Target: a volume per atom of 8.88 Å³ for In2O3 (R-3c), within 0.20 Å³. Variable: share of In replaced by Al. Method: PBE in Quantum ESPRESSO 7.5. The available settings are limited to 0, 25, 50, 75 and 100 %.

The search begins at 50 %, with a result of 10.53 Å³. The value is too high, and one run does not show the direction. A second run at 75 % gives 9.74 Å³. The step was in the right direction but too small. At 100 %, further along, the result is 8.79 Å³. The target is 8.88 Å³, and this result is within tolerance. The search ends after three runs. By interpolation, the value 8.88 Å³ is reached at about 97.6 %.